We search 8 crystals of space group C2 for one with a band gap of 4.1 eV to within 0.2 eV. Candidates are calculated one after another using r2SCAN in VASP. All structures used here were relaxed beforehand with PBEsol. For all candidates, the mean atomic mass is known in advance, as given in the following table.

```
candidate       mean atomic mass (u)
Si2SnO6                           30
MgGePb2N4                         71
HfTiSi3Ge                         64
MgZn3Ge4O12                       35
ScIn3Si4O14                       33
Al3GaAg4Te4Se4                    88
TiNiSi2Ge2                        51
InSbTe2Se                        114
```

For crystals of space group C2, earlier results indicate that the band gap is mostly smaller when the mean atomic mass is higher. The search makes use of this.

Starting with MgZn3Ge4O12, we obtain a band gap of 2.7 eV.

Because this is too low, the search moves to Si2SnO6, a crystal with a lower mean atomic mass of 30 u. Its result is 4.0 eV.

With this result, the crystal sought has been found, after two runs in total.